We want to find the biaxial strain in the (10-10) plane at which AlInO3 (R3m) has a minimum direct gap of 2.398 eV, to within 0.007 eV. The calculations use PBE in VASP. Keep in mind that the runs are limited to -2.25, -1.5, -0.75 and 0 %.

We start at -1.5 % and get 2.356 eV.

This lies below the target. To see which way the value moves, we run at 0 % as well and get 2.262 eV.

From a linear estimate, the target should lie near -2.17 %. The closest setting available is -2.25 %, giving 2.400 eV.

This lands close enough to 2.398 eV, and we stop.